Biaxial strain in the (0001) plane as a control on the mean nearest-neighbour distance of Al2GaIn2N5 (R3m)

This section traces a search for the biaxial strain in the (0001) plane at which the mean nearest-neighbour distance of Al2GaIn2N5 (R3m) equals 1.9218 Å, within 0.0010 Å, based on PET-OMAD-S+D3(BJ) calculations performed in UPET 0.3.1. No settings other than -2.4, -1.2, 0, +1.2 and +2.4 % were considered in the runs.

At 0 %, the initial run returns 1.9357 Å. The current value is too high, and the physics offers a clear guide here: stretching a crystal usually moves its atoms apart. Following this, the search turns to -2.4 %, where the value is 1.9218 Å. That result is close enough to the target, so no further runs are needed. In total the search took two runs.